**Locating a specified minimum direct gap among crystals that contain indium**

One candidate at a time, r2SCAN calculations in VASP 6.6.1 give the minimum direct gap of 11 crystals that contain indium, until one reaches 1.27 eV within 0.06 eV. The crystal structures were relaxed beforehand with a different method, LDA. For all candidates, the mean atomic mass is known beforehand:

| candidate | mean atomic mass (u) |
|---|---|
| GaIn3O6 (R3) | 51.02 |
| Sc2InN3 (I4/mmm) | 41.13 |
| GaIn2AsP2 (Imm2) | 72.71 |
| GaIn2Sb3 (Imm2) | 110.77 |
| Ga2InN3 (P3m1) | 49.38 |
| InSb (wurtzite) | 118.29 |
| Al2InN3 (P3m1) | 35.13 |
| In2Cd3SiO8 (Cm) | 51.64 |
| Y6ScInN8 (C2/m) | 50.33 |
| Sc5InN6 (P-3m1) | 35.30 |
| GaInSb2 (Pmn2_1) | 107.02 |

Earlier results for crystals that contain indium show that those with a higher mean atomic mass mostly have a smaller minimum direct gap. The search uses this to choose the next candidate.

The first candidate is Al2InN3, with a minimum direct gap of 1.70 eV. To lower the result, the search moves to a higher mean atomic mass, choosing In2Cd3SiO8 (51.64 u). Its result is 0.67 eV. From the last two results, a linear estimate puts the target at about 42.02 u in mean atomic mass. Among those left, Sc2InN3 is nearest at 41.13 u, and its result is 0.90 eV. The result lies below the target. Next is Sc5InN6, whose mean atomic mass of 35.30 u is lower, and the calculation gives 1.62 eV. Result of the search: no match. Over four runs, the computed values together with the search rule have placed the expected mean atomic mass between 35.30 u and 41.13 u, and no untried candidate is in that range. The closest value obtained is 1.62 eV for Sc5InN6.